**Tuning the in-plane stress of BaZrO3 (cubic perovskite) by biaxial strain in the (110) plane**

Goal: the biaxial strain in the (110) plane at which the in-plane stress of BaZrO3 (cubic perovskite) reaches -2.54 GPa, within 0.50 GPa. Calculations use PET-OMAD-S in UPET. The choice is limited to -1.6, -0.8, +0.8 and +1.6 %. Runs at other settings are not possible.

Run 1, at +0.8 %: 2.34 GPa. More stretching needs more tensile stress. The value so far is too high. So -1.6 % is tried next. It gives -5.12 GPa. A straight line through the last two runs reaches the target at about -0.77 %. The nearest available setting is -0.8 %. It gives -2.47 GPa. This lies within the tolerance. The search ends.

All runs are listed below in the order they were made.

```
strain (%)  in-plane stress (GPa)
0.8                          2.34
-1.6                        -5.12
-0.8                        -2.47
```